Search among crystals that contain gold for a given density

The target was a density of 6.81 g/cm³, within 0.40 g/cm³, among 14 crystals that contain gold. Each candidate was calculated separately with PET-MAD-S 1.6 in UPET 0.3.1. For all candidates, the mean atomic mass had been known in advance:

```
candidate    structure  mean atomic mass (u)
LiCuAu            Imma                    89
InAu4Bi             R3                   185
InCuAg2Au          R3m                   118
MgAgAuSn         F-43m                   112
In3AuSb2Te2      P-4m2                   130
Au2PdSn2Sb       P-4m2                   143
CsAu2Cl3          Cmcm                   106
La2AuSi3Ge3       Amm2                    86
AuPd3           I4/mmm                   129
AuPdSn6Bi2          P2                   143
CoAuSe4         P2_1/c                    95
AgAu7             Pmmm                   186
Au4NF            P-43m                   137
Au5Sn              R32                   184
```

Since earlier results for crystals that contain gold had mostly paired a higher mean atomic mass with a higher density, this relation was used to pick the next candidate.

The first candidate was MgAgAuSn, with a density of 9.68 g/cm³.

Since the value was above the target, the search moved to a lower mean atomic mass with La2AuSi3Ge3, at 86 u, which gave 6.56 g/cm³.

This was the crystal that had been looked for, and the search ended.